# What strain along [11-20] under uniaxial stress gives NbWC (P3m1) the density we are after

Calculations with PET-OMAD-S, run in UPET 0.3.1, are used to find the strain along [11-20] under uniaxial stress that brings the density of NbWC (P3m1) to 12.24 g/cm³, allowing 0.01 g/cm³ either way. Any answer has to come from a short list, since runs are available at -1, -0.5, 0, +0.5 and +1 % and nowhere in between.

A first calculation at -0.5 % comes out at 12.32 g/cm³. So far the value is too high. Since stretching a crystal usually lowers its density, the next setting to try is +0.5 %, which gives 12.27 g/cm³. A straight line through the last two runs reaches the target at about +1.10 %. The nearest available setting is +1 %, which gives 12.24 g/cm³. That is within the tolerance, so the search stops here.